Dependence of the minimum direct gap of Ca3WO6 (R-3) on biaxial strain in the (0001) plane

The biaxial strain in the (0001) plane required for the minimum direct gap of Ca3WO6 (R-3) to reach 5.257 eV, within a tolerance of 0.009 eV, is located by a series of HSE06@PBE runs in GPAW. The crystal structures had been relaxed beforehand with r2SCAN. Only the settings -2, -1, 0, +1 and +2 % were accessible to the calculations.

An initial run at +1 % yields 5.176 eV. Being too low, this value is followed by a second run at −1 %, which is needed to determine the direction of change and gives 5.263 eV. This result is within the tolerance, so the search was concluded. The setting corresponding to exactly 5.257 eV is estimated by interpolation at roughly −0.86 %.